Target: a band gap of 2.406 eV ± 0.100 eV, sought among 11 crystals that contain magnesium. Each candidate is a separate PBE calculation in CP2K. Structures were taken as relaxed with PBEsol prior to the calculations reported here.

The table below gives the known mean atomic mass for every candidate.

| candidate | mean atomic mass (u) |
|---|---|
| MgGa6Co6 (P6/mmm) | 61.2 |
| Mg3Zn3Se2S4 (R3) | 46.3 |
| MgHf2ZnAl8N12 (Cm) | 34.6 |
| LiMg3Au2 (P-3m1) | 79.0 |
| Mg2AgSn2 (I4_1/amd) | 78.8 |
| Mg4GaCuO6 (P2/m) | 27.2 |
| Mg3ZnO4 (C2/m) | 25.3 |
| LiMgN (Pnma) | 15.1 |
| MgAuPd6 (P4/mmm) | 107.5 |
| MgCd4Hg3Se4S4 (P3m1) | 95.0 |
| MgCdW2O8 (P2) | 52.7 |

Earlier work on crystals that contain magnesium suggests that their mean atomic masses and band gaps mostly move in opposite directions, a higher mean atomic mass going with a smaller band gap. That guided the selection here.

Starting with Mg4GaCuO6, the calculated band gap is 0.438 eV.

To bring the value up, a candidate with a lower mean atomic mass is needed. LiMgN, whose mean atomic mass is 15.1 u, gives 2.336 eV.

As this is close enough to the target of 2.406 eV, no further crystals were examined.